Single layers: search for a set effective hole mass

Which of 12 single layers had an effective hole mass of 1.1 mₑ, to within 0.1 mₑ, was determined by calculating one candidate at a time with rev-vdW-DF2 in Quantum ESPRESSO 7.5. The following table gives the minimum direct gap of the candidates, as found in earlier calculations.

| candidate | minimum direct gap (eV) |
|---|---|
| Ge2Sn2TeS3 | 0.901 |
| TlF | 3.605 |
| AlTlBr4 | 3.069 |
| As3H5O10 | 3.325 |
| WTe2 | 1.110 |
| GeH | 1.072 |
| ZrNCl | 2.116 |
| MoS2 | 1.744 |
| ZrSnF6 | 4.935 |
| CdPSe3 | 1.564 |
| W2TeSe3 | 1.452 |
| Ge2PBr | 1.212 |

Among single layers, a larger minimum direct gap had mostly gone with a larger effective hole mass in earlier results, and the candidates were chosen accordingly. The first candidate, AlTlBr4, gave an effective hole mass of 0.6 mₑ. This was too low, so a crystal with a larger minimum direct gap came next: TlF, with 3.605 eV. It gave 1.1 mₑ. This crystal met the tolerance, and the search stopped after two runs.